Which of 14 crystals that contain silicon reaches an estimated Vickers hardness of 7.56 GPa, within 0.70 GPa? We compute candidates one by one using PET-OMAD-S in UPET. The table lists the formation energy of every candidate, taken from earlier calculations.

| candidate | structure | formation energy (eV/atom) |
|---|---|---|
| SiGe3Sn2 | Cm | 0.05 |
| Si4GeSn3 | P-43m | 0.13 |
| SiGe11 | P3m1 | 0.01 |
| SiC | zinc blende | -0.27 |
| Si2SnN4 | P2_1/m | -0.70 |
| Si5Ge | C2/m | 0.01 |
| Si7SnC8 | R3m | -0.07 |
| Si4Ge5Sn | Imm2 | 0.04 |
| Si3Ge3Sn2 | Pm | 0.09 |
| Si3GeSn3 | Cm | 0.10 |
| SiGe4Sn | I-4m2 | 0.04 |
| Si2BP | I-42d | -0.19 |
| Si7Ge | R3m | 0.00 |
| Si3Ge3N8 | Cc | -0.71 |

For crystals that contain silicon, earlier results link a higher formation energy to a lower estimated Vickers hardness in most cases. That guides which candidate comes next.

First candidate: Si3Ge3Sn2. Its estimated Vickers hardness comes out at 4.79 GPa. Too low. We pick Si7Ge with a lower formation energy of 0.00 eV/atom and obtain 7.42 GPa. That settles it. This crystal is the one sought, found after two runs.